Task: find which of 15 point defects in crystals that contain germanium has a maximum gap near the Fermi level of 1.18 eV, within 0.10 eV. Maximum gap near the Fermi level calculated one candidate at a time with r2SCAN in the unnamed code.

From earlier calculations, change in volume per atom is already available for each candidate:

```
candidate    crystal structure                                                               defect  change in volume (%)
CaGe2O5                   Pbam                                           Sn-doped, cell of 32 atoms                   2.8
MgGeP2                   I-42d                                                             12.5% Pb                   2.3
CaTiGeO5                  C2/c                                           Bi-doped, cell of 32 atoms                   2.4
Ge3N4                   P6_3/m                                           Zn-doped, cell of 42 atoms                   1.2
Zn2GeSnAs4                 I-4                                           In-doped, cell of 40 atoms                  -0.2
GeSnSeS3                    P1                                           Cl-doped, cell of 36 atoms                   1.6
Si3GeO8                   C2/m                                                              6.25% F                   3.6
Sc2Ge2Te4Se                 Cm                                           Sn-doped, cell of 36 atoms                   2.0
ZnGeAs2                  I-42d                                           Si-doped, cell of 40 atoms                  -0.5
LiGeBO4                    I-4  Hg-doped, −1.2% biaxial strain in the (001) plane, cell of 56 atoms                   2.5
La2MgGeO6                  R-3                                           In-doped, cell of 40 atoms                   3.3
SiGe                     P-6m2                   6.25% Al, +0.8% biaxial strain in the (0001) plane                   0.5
GeO2                    rutile                                            V-doped, cell of 24 atoms                   0.7
Si3Ge5                    P3m1                                                                5% Ga                   0.0
CdGeP2                   I-42d                                           Pb-doped, cell of 40 atoms                   1.7
```

Previous results for point defects in crystals that contain germanium: larger change in volume per atom, mostly larger maximum gap near the Fermi level. Used to order the candidates.

The first candidate, In-doped La2MgGeO6, gives 4.81 eV. Too high, so the search moves to a smaller change in volume per atom. Si3Ge5 with 5% Ga, with 0.0 %, gives 0.37 eV. To bring the result up, V-doped GeO2 is calculated next, with a larger change in volume per atom of 0.7 %. It gives 1.23 eV. V-doped GeO2 reaches 1.23 eV, which meets the target. Three runs in total.